In this example we ask which of 10 crystals of space group P-62m that contain phosphorus has an elastic constant C12 of 174.1 GPa, within 7.0 GPa. The elastic constant C12 is calculated for one candidate at a time, using SevenNet-l3i5 in SevenNet. The table below lists the formation energy of each candidate, as known from earlier calculations.

```
candidate  formation energy (eV/atom)
ZrZnP                           -0.65
ZrNiP                           -1.10
ZrCoP                           -1.08
Mo4P2C                          -0.40
ZrCuP                           -0.85
ZrFeP                           -1.05
Ru2P                            -0.42
MnCoP                           -0.63
FePtP                           -0.27
Ti4P2C                          -1.17
```

Within crystals of space group P-62m that contain phosphorus, earlier results show that the elastic constant C12 is mostly higher when the formation energy is higher. This observation guides the choice that follows.

We begin with Ti4P2C. Its elastic constant C12 comes out as 105.0 GPa. The result falls short of the target. Following the rule of thumb, we move to a higher formation energy and calculate ZrFeP, whose formation energy is -1.05 eV/atom. The result is 170.5 GPa. With this result we have found the crystal we were looking for, and no further candidates need to be examined.